The biaxial strain in the (001) plane at which Fe4Ni (Fmmm) reaches a given density

We look for the biaxial strain in the (001) plane that brings the density of Fe4Ni (Fmmm) to 8.081 g/cm³. A deviation of 0.020 g/cm³ is allowed. The method is EAM, in LAMMPS. We can run the calculation at -2, -1, 0, +1 and +2 % only.

We begin at -1 % and get 8.286 g/cm³.

At this point the value is too high. The next setting follows from a known fact: stretching a crystal usually lowers its density. So we take +1 %. This gives 8.071 g/cm³.

This is within the tolerance of the target value. We stop here after two runs.

Exactly 8.081 g/cm³ would follow at about +0.91 %, by interpolation between the runs.